Sought among 11 crystals of space group Imm2 that contain sulfur: a formation energy of −0.5173 eV/atom, within 0.0200 eV/atom. Candidates are calculated one at a time with LDA in CP2K 2026.2.

The mean nearest-neighbour distance of the candidates, from earlier calculations:

| candidate | mean nearest-neighbour distance (Å) |
|---|---|
| Sn5Te2Se2S | 2.9049 |
| Cd2HgS3 | 2.5135 |
| Cd4HgS5 | 2.5124 |
| Cd2HgTe2S | 2.6703 |
| Pb5Te2Se2S | 2.9941 |
| MgCd2S3 | 2.4646 |
| SnPb2SeS2 | 2.8841 |
| Mg7SeS6 | 2.4505 |
| Zn3Hg2SeS4 | 2.3652 |
| Cd4HgTe4S | 2.6812 |
| Zn7SeS6 | 2.3054 |

Among crystals of space group Imm2 that contain sulfur, those with a larger mean nearest-neighbour distance have mostly had a higher formation energy in earlier results, which guides the search.

For Mg7SeS6, the first candidate, formation energy is −1.3951 eV/atom.

Below the target, so a larger mean nearest-neighbour distance is tried next. Pb5Te2Se2S, at 2.9941 Å, gives −0.4440 eV/atom.

Linear estimate: mean nearest-neighbour distance of about 2.9522 Å. Closest remaining candidate Sn5Te2Se2S (2.9049 Å) gives −0.3121 eV/atom.

Against the rule of thumb, the result for Sn5Te2Se2S moved away from the target. Mean nearest-neighbour distance alone does not decide it. Search continues. To bring the value down, we take Cd4HgTe4S, a crystal with a smaller mean nearest-neighbour distance of 2.6812 Å. The result is −0.3523 eV/atom.

The value is above the target, so the next candidate has a smaller mean nearest-neighbour distance. This is Cd2HgS3 (2.5135 Å), which gives −0.5355 eV/atom.

This crystal is the one looked for, and the search ends here.